Search among crystals of two elements for a specified mean nearest-neighbour distance

This section searches 11 crystals of two elements for one with a mean nearest-neighbour distance of 2.74 Å within 0.02 Å. Each candidate's mean nearest-neighbour distance is calculated in turn with r2SCAN+D3(BJ), using GPAW 26.7.0.

For each candidate, the mean atomic mass is available in advance, as follows.

```
candidate	mean atomic mass (u)
AsI3 (P6_3)	113.91
CuCl2 (CdI2 type)	44.82
HfCl3 (P6_3/mcm)	71.21
HgF (wurtzite)	109.79
InSe (P-6m2)	96.90
ZnS (NiAs type)	48.72
In2Se3 (R-3m)	93.31
BeS (zinc blende)	20.54
HgTe (P3_221)	164.09
SiBr4 (P-43m)	69.54
BaSi2 (P6/mmm)	64.50
```

The choice is guided by earlier results for crystals of two elements, in which a higher mean atomic mass usually accompanies a larger mean nearest-neighbour distance.

Starting with HgF gives a mean nearest-neighbour distance of 2.43 Å.

With the value below the target, a candidate with a higher mean atomic mass is needed, and HgTe (164.09 u) gives 2.73 Å.

With this the search is complete after two runs: this is the crystal required.